Finding the pressure at which AsI3 (R-3) has the required volume per atom

At which pressure does the volume per atom of AsI3 (R-3) reach 31.47 Å³, within 0.30 Å³? This is answered with rev-vdW-DF2 calculations in VASP 6.6.1. The accessible settings are limited to 0, 1, 2 and 4 GPa, and no intermediate values can be run.

At 0 GPa, the first run gives 36.79 Å³. It is known that pressure lowers the volume per atom. With the current value too high, the search moves to 1 GPa, and the run returns 34.81 Å³. A straight line through the last two runs reaches the target at about 2.7 GPa. The nearest available setting is 2 GPa, which gives 33.45 Å³. From a linear estimate through the last two runs, the target lies near 3.5 GPa. The run at 4 GPa, the closest available, gives 31.55 Å³. This meets the target of 31.47 Å³ within the tolerance, and no further runs are needed after four runs.

The table below gives every run from this study in the order it was carried out.

```
pressure (GPa)  volume per atom (Å³)
0                              36.79
1                              34.81
2                              33.45
4                              31.55
```